Selection from crystals that contain tin by formation energy

To identify which of 11 crystals that contain tin has a formation energy of -3.159 eV/atom, within 0.100 eV/atom, candidates are calculated singly with PBEsol in VASP 6.6.1.

Earlier calculations give the following values of volume per atom for the candidates.

| candidate | structure | volume per atom (Å³) |
|---|---|---|
| ZrHfSn2O8 | P422 | 11.1 |
| AgPd2Sn | Heusler | 16.3 |
| Cd5SnSeS5 | Cm | 25.5 |
| Li2SnS2O | P1 | 17.9 |
| GeSn3C2 | I-4m2 | 19.6 |
| Pt2WSnS8 | C2/m | 21.3 |
| In2CuSn | Heusler | 22.2 |
| In2NiSnO6 | P-6m2 | 12.3 |
| FeCu2SnS4 | Fmm2 | 19.0 |
| Hf3SnO8 | P2 | 12.0 |
| GeSnSeC | R3m | 21.4 |

In earlier results for crystals that contain tin, the formation energy is mostly higher when the volume per atom is larger. This relation is used to select the next candidate.

1. The first candidate is AgPd2Sn, with a calculated formation energy of -0.412 eV/atom.
2. With the result too high, the search turns to a smaller volume per atom. Hf3SnO8, with 12.0 Å³, gives -3.165 eV/atom.

The result agrees with the target of -3.159 eV/atom within the tolerance. The search ends with this crystal.